Tuning the lattice parameter a of Si3Ge3PbC (R3m) by pressure

The aim is the pressure that brings the lattice parameter a of Si3Ge3PbC (R3m) to 7.5826 Å within 0.0090 Å. The calculations use PBEsol in GPAW 26.7.0. Calculations are available only at 0, 1.5, 3 and 6 GPa.

A first run at 0 GPa returns 7.6019 Å. The value so far is too high. Since pressure usually shortens the lattice parameters, the next run used 3 GPa, which gave 7.5168 Å. The target lies between the results at 0 GPa and 3 GPa, so the next run is at 1.5 GPa, which lies between them. It gives 7.5574 Å. Between 0 GPa and 1.5 GPa, two adjacent settings, the result passes through 7.5826 Å without either run falling within the tolerance. The search thus ends without a match. The nearest result, 7.6019 Å, belongs to 0 GPa, and interpolation places the target at about 0.7 GPa.

In order of execution, the runs are as follows.

| pressure (GPa) | a (Å) |
|---|---|
| 0 | 7.6019 |
| 3 | 7.5168 |
| 1.5 | 7.5574 |